To find out which number of layers gives Cu2WS4 (P-42m) a band gap of 1.53 eV, within 0.01 eV, we carry out a series of PBE+D3(BJ) calculations in VASP 6.6.1. Calculations are available only at the following settings: 1, 2, 3 and 4 layers.

The first run, at 3 layers, gives 1.45 eV. This is too low, and from one run alone we cannot tell which way to go. A second run at 2 layers gives 1.53 eV. With that, the target is met within the tolerance, and the search ends.